# Matching a prescribed minimum direct gap within crystals that contain selenium

Among 8 crystals that contain selenium, one with a minimum direct gap of 0.87 eV within 0.03 eV is sought. Candidates are calculated one after another using PBE+D3(BJ) in the unnamed plane-wave code. Each candidate's volume per atom has been determined in earlier calculations. The values are as follows.

| candidate | structure | volume per atom (Å³) |
|---|---|---|
| MoSe2 | 2H-MoS2 type | 19.73 |
| InSe | P6_3/mmc | 29.50 |
| GeSe | GeS type | 23.54 |
| GaSe | P6_3/mmc | 24.55 |
| WSe2 | P6_3/mmc | 19.84 |
| WSe2 | 2H-MoS2 type | 19.84 |
| ZrSe2 | CdI2 type | 24.29 |
| SnSe2 | CdI2 type | 25.57 |

Earlier results for crystals that contain selenium show that those with a larger volume per atom mostly have a smaller minimum direct gap. This trend guides the choice of candidates.

1. For the first candidate, ZrSe2, the calculation gives 0.95 eV.
2. The value lies above the target. The search therefore moves to GaSe, with a larger volume per atom of 24.55 Å³, and obtains 0.87 eV.

With its result inside the tolerance, this crystal is the one sought, and no further candidates are examined.